### Screening films with (11-20) faces for a target ionisation energy

The question is which of 9 films with (11-20) faces reaches an ionisation energy of 5.770 eV, within 0.100 eV. Each candidate is calculated in turn, with r2SCAN+D4 in the unnamed plane-wave code. Before these calculations, the structures had been relaxed with PBEsol.

The band gap of every candidate is known from earlier calculations:

```
candidate           crystal structure    film  band gap (eV)
GaInSb2(11-20)                    R3m  11.2 Å           0.73
Al2GaAs3(11-20)                  P3m1   4.0 Å           2.08
InF3(11-20)                      R-3c   5.4 Å           4.26
Al2O3(11-20)                      R-3   9.6 Å           4.41
GaIn3N4(11-20)                    R3m   8.6 Å           0.69
ZnHgSeS(11-20)                   P3m1  10.1 Å           1.41
In2AsP(11-20)                     R3m   6.3 Å           0.74
Zn2Hg3Te4Se(11-20)                R3m   4.4 Å           1.97
Na3I2Br(11-20)                  P-6m2   6.5 Å           4.23
```

Earlier data on films with (11-20) faces: band gap and ionisation energy mostly rise together. So a larger band gap points to a higher ionisation energy. This guides the selection.

First candidate: Zn2Hg3Te4Se(11-20). Its ionisation energy comes out at 5.410 eV.

Too low. So the next candidate has a larger band gap. This is Al2GaAs3(11-20), at 2.08 eV. Result: 5.738 eV.

It matches 5.770 eV within the tolerance. The search ends with this crystal.